Here we have 14 crystals that contain carbon, and we want the one whose elastic constant C13 is 163.6 GPa, give or take 5.0 GPa. The elastic constant C13 of each candidate gets calculated with MACE-MPA-0 in MACE 0.3.16, one after the other. The table below lists the volume per atom of each candidate, known from earlier calculations.

| candidate | structure | volume per atom (Å³) |
|---|---|---|
| HfMoCN | P-6 | 11.89 |
| NbWSiC | P4/mmm | 13.43 |
| FeNiC2O6 | R-3 | 9.69 |
| Ti2NbCN2 | P-3m1 | 10.14 |
| TaSiC2 | R3m | 12.35 |
| TiTa2SiC2 | I4mm | 13.54 |
| CrAlMoC | P6_3mc | 12.16 |
| Si2GeSnC2 | P3m1 | 15.79 |
| Ti2NbSiC4 | P3m1 | 12.86 |
| HfSiCN | P4/mmm | 10.90 |
| Zr4HfCN4 | R-3m | 12.28 |
| Hf5CN4 | R-3m | 11.79 |
| Si5PbC6 | P3m1 | 11.79 |
| HfTiWC | R3m | 15.13 |

Here is what guides the choice: among crystals that contain carbon, a larger volume per atom mostly goes with a lower elastic constant C13, going by earlier results. Starting with Si2GeSnC2, we get an elastic constant C13 of 73.0 GPa. The result lies below the target. The next candidate therefore has a smaller volume per atom, namely Ti2NbSiC4 at 12.86 Å³, and gives 106.1 GPa. This undershoots. The search turns to HfSiCN, whose volume per atom is smaller at 10.90 Å³. The result is 160.5 GPa. So this is the crystal we were looking for.